Search among crystals of four elements by formation energy

Which of 13 crystals of four elements has a formation energy of -0.3533 eV/atom, within 0.0800 eV/atom? The formation energy is calculated for one candidate at a time with PBEsol in the unnamed plane-wave code.

Known values of volume per atom, from earlier calculations, are collected in the table below for all candidates.

| candidate | structure | volume per atom (Å³) |
|---|---|---|
| ScRuBi2O6 | P4/mmm | 12.542 |
| Sc2AlInN4 | R-3m | 10.803 |
| HfNbPb2O6 | Pmm2 | 13.717 |
| Li2Mg2BiAs | P4mm | 20.029 |
| Hf2GeN2O3 | Cmc2_1 | 13.090 |
| MgAg2SnS4 | I-42m | 23.246 |
| Al3SbAsP | Imm2 | 23.928 |
| TiTaCN | Pmm2 | 10.544 |
| AlGa2In3As6 | C222 | 25.318 |
| Li2BiSbO6 | R3 | 11.923 |
| MgZnSiS4 | Imma | 18.534 |
| YScSi2O7 | C2/m | 12.106 |
| MgGe2TeO6 | Fm-3m | 11.727 |

Guiding the choice is a trend seen in earlier results for crystals of four elements: a larger volume per atom mostly goes with a higher formation energy. The search begins with AlGa2In3As6, which gives -0.2580 eV/atom. The next candidate, Al3SbAsP, has a smaller volume per atom (23.928 Å³), as the last result was too high. It gives -0.3330 eV/atom. With this crystal found, the search is complete after two runs.